At which share of Hf replaced by Zr does the band gap of Hf3TiO8 (Immm) come to 2.651 eV, within 0.004 eV? We answer this with PBEsol calculations in Quantum ESPRESSO. Only the settings 0, 33.3, 66.7 and 100 % are available for runs.

Run 1 at 66.7 % gives 2.620 eV. This falls short of the target. To learn the direction, we run at 33.3 % and get 2.654 eV. That lies within tolerance of the target of 2.651 eV. The search ends after two runs. An interpolation between the runs gives about 36.2 % for exactly 2.651 eV.